For CoGe (P2_13), the lattice parameter a depends on the pressure. Runs with r2SCAN in GPAW 26.7.0 find the pressure that gives 4.50 Å, within 0.01 Å. Only the settings 0, 5, 10, 15 and 20 GPa can be computed.

Start at 0 GPa. The run gives 4.58 Å. Result so far: too high. From physics, pressure usually shortens the lattice parameters. The search therefore continues with 5 GPa, which gives 4.54 Å.

The last two runs define a straight line. It meets the target near 10.0 GPa. The closest setting is 10 GPa, which gives 4.51 Å. The result is close enough to the target. No further run is needed.

The table gives every run in sequence.

```
pressure (GPa)  a (Å)
0                4.58
5                4.54
10               4.51
```